## A target maximum zone-centre phonon frequency without LO shift among crystals of space group I-4m2 that contain phosphorus

The task: find one of 11 crystals of space group I-4m2 that contain phosphorus whose maximum zone-centre phonon frequency without LO shift is 322 cm⁻¹, within 10 cm⁻¹. We calculate candidates one by one with PBEsol in GPAW 26.7.0. We already know the mean atomic mass for each candidate:

```
candidate,mean atomic mass (u)
Al3As2P,43.63
LuCoCuP2,71.88
Al2BAsP2,33.61
Al2InAs2P,58.27
Al3PN2,23.32
In3As2P,87.55
In3AsP2,80.22
Al2InP2N,40.79
In2BP3,55.56
Al2InSbP2,58.75
Al3AsP2,36.30
```

Earlier data on crystals of space group I-4m2 that contain phosphorus show a trend. Those with a higher mean atomic mass mostly have a lower maximum zone-centre phonon frequency without LO shift. We let this trend guide the search. Candidate one is Al3As2P. The calculation gives 424 cm⁻¹. We need a lower value, so we move to a higher mean atomic mass. Al2InSbP2 has 58.75 u and gives 396 cm⁻¹. The result lies above the target. The next candidate needs a higher mean atomic mass. We take LuCoCuP2 (71.88 u) and get 439 cm⁻¹. The rule of thumb fails for LuCoCuP2. Its value moves the wrong way. The mean atomic mass explains only part of the trend. The search continues. We need a lower value, so we move to a higher mean atomic mass. In3As2P has 87.55 u and gives 298 cm⁻¹. Fit a straight line to the last two results. The target sits at a mean atomic mass of about 84.88 u. In3AsP2, with 80.22 u, is the best match left and yields 318 cm⁻¹. This is the crystal we are looking for, so the search ends.